This section determines, by PBE calculations in VASP, the thickness of a film with (110) faces that brings the mean nearest-neighbour distance of CdO (zinc blende) to 2.175 Å with a tolerance of 0.002 Å. The set of permitted settings is limited to 5.5, 7.3, 9.1 and 10.9 Å, and any run must use one of these.

The search begins at 10.9 Å, where the value is 2.182 Å.

The first run was made at one end of the range of settings, and its value came out too high. Only settings on one side of it therefore remain, so 7.3 Å was run next, giving 2.160 Å.

The target therefore lies between the results at 7.3 Å and 10.9 Å, so the next run is at 9.1 Å, between the two. It gives 2.176 Å.

With this the target of 2.175 Å is met to within tolerance, and no further runs are needed.